### Selecting one of the crystals of space group C2/m by its minimum direct gap

To find a minimum direct gap of 3.18 eV, within 0.10 eV, among 8 crystals of space group C2/m, I ran PBE0 calculations in VASP 6.6.1 for one candidate after another. Before these calculations, the structures were relaxed with a different method, PBE.

The mean atomic mass is already known for all candidates:

```json
[
  {"candidate": "TiSi3O8", "mean atomic mass (u)": 21.7},
  {"candidate": "CsRbSc2Se4", "mean atomic mass (u)": 78.0},
  {"candidate": "ZrSi3O8", "mean atomic mass (u)": 25.3},
  {"candidate": "HfSi3O8", "mean atomic mass (u)": 32.6},
  {"candidate": "Nb2O5", "mean atomic mass (u)": 38.0},
  {"candidate": "AlInCu2O4", "mean atomic mass (u)": 41.6},
  {"candidate": "Ta2O5", "mean atomic mass (u)": 63.1},
  {"candidate": "TaPb2AsS6", "mean atomic mass (u)": 86.3}
]
```

The choice of the next candidate is guided by earlier results for crystals of space group C2/m, in which a higher mean atomic mass mostly coincided with a smaller minimum direct gap.

For the first candidate, TaPb2AsS6, the minimum direct gap comes out as 1.77 eV. The value is too low. Moving to a lower mean atomic mass, the next candidate was Ta2O5, with 63.1 u, and it gave 5.52 eV. Draw a straight line through the last two points. It reaches the target at a mean atomic mass of roughly 77.6 u. CsRbSc2Se4, at 78.0 u, is the closest match left. It gives 3.16 eV. That matches the target of 3.18 eV, so this crystal is the one looked for.